**Search over share of N replaced by C for a set mean nearest-neighbour distance of HfN (rock salt)**

Target: a mean nearest-neighbour distance of 2.298 Å for HfN (rock salt), within 0.003 Å. To get there, the share of N replaced by C is changed and each run is calculated in Quantum ESPRESSO with PBE. Runs can be done only at 0, 25, 50, 75 and 100 %.

Beginning with 100 %, the value comes out at 2.326 Å.
Too high on the first run, which already used an extreme setting. The remaining choices all lie on one side. Trying 75 %: 2.313 Å.
Straight-line estimate: 46 %. The run at 50 %, nearest to it, yields 2.297 Å.
Target reached, and the search ends after three runs.